# A target density among crystals that contain nickel

The question now is which of 10 crystals that contain nickel has a density of 7.322 g/cm³, to within 0.200 g/cm³. I calculate the density with PET-OMat-S in UPET 0.3.1, one candidate at a time.

Each candidate comes with a known mean atomic mass, given in this table.

```
candidate     structure  mean atomic mass (u)
RbNiCl3        P6_3/mmc                 50.10
FeCoNiPt           Imm2                 92.14
Sc2NiO4          I4/mmm                 30.37
NiCuAg2Sn2         Immm                 95.90
Fe3Ni3Pt            R3m                 76.96
CoNi             P4/nmm                 58.81
NiPdGe2          Pmc2_1                 77.59
La2Zn3Ni4Ge3     P6/mmm                 77.22
NiCuAgSn         Pmn2_1                 87.20
NbAl2Ni           I-4m2                 51.39
```

Among crystals that contain nickel, a higher mean atomic mass has mostly gone with a higher density in earlier results, so I let that steer the search.

The first candidate is CoNi. It gives 9.040 g/cm³.

Since the value lies above the target, I choose a crystal with a lower mean atomic mass. This is RbNiCl3 (50.10 u), which gives 3.236 g/cm³.

A straight line through the last two results puts the target at a mean atomic mass of about 56.23 u. Of the crystals left, NbAl2Ni comes nearest, at 51.39 u, and it gives 5.758 g/cm³.

Let me sum up where the search stands after three runs. Judging by the results and the rule I followed, the mean atomic mass I need lies between 51.39 u and 58.81 u. No candidate left untried has a mean atomic mass in that window. The best I found was 5.758 g/cm³, for NbAl2Ni.